Finding the biaxial strain in the (001) plane that gives Ge2Sb2Te5 (Cm) a chosen density

The aim here is to find the biaxial strain in the (001) plane that gives Ge2Sb2Te5 (Cm) a density of 6.22 g/cm³ within 0.01 g/cm³. All calculations were done with PBEsol in VASP. Only 0, +1, +2 and +3 % can be used as settings.

A first run at 0 % results in 6.32 g/cm³. I found the value to be too high. As stretching a crystal usually lowers its density, the next setting to try was +2 %, and it gave 6.13 g/cm³. A linear estimate from the last two points gives about +1.1 %, so I chose the nearest available setting, +1 %. This yields 6.22 g/cm³. This is within the tolerance of the target, so I stopped the search here.